Here is how I searched the 9 crystals that contain rubidium for one with a minimum direct gap of 1.20 eV, to within 0.20 eV. Each minimum direct gap was calculated separately with MS2 in GPAW. The geometries come from an earlier relaxation with r2SCAN, not from these calculations.

Below is a table of the candidates with their mean atomic mass, known in advance.

```
candidate	mean atomic mass (u)
Rb4HgP2 (R-3m)	86.34
Rb2CO3 (P6_3/mcm)	38.49
Rb2SnCl6 (Fm-3m)	55.82
Rb2PtC2 (P-3m1)	78.01
RbNbN2 (R-3m)	51.60
Rb4TeS (R-3m)	83.59
RbGeI3 (R3m)	107.76
RbClO3 (R3m)	33.78
CsRb2ScF6 (I4/m)	46.28
```

For crystals that contain rubidium, earlier results show the mean atomic mass and minimum direct gap mostly move in opposite directions: where the mean atomic mass is higher, the minimum direct gap is mostly smaller. That guided the choice.

For RbGeI3, the first one I calculated, the result was 0.90 eV.

That is too low, so next I took a crystal with a lower mean atomic mass: Rb4HgP2, whose mean atomic mass is 86.34 u. It gave 1.24 eV.

That matches 1.20 eV, so this crystal is the one the search was after.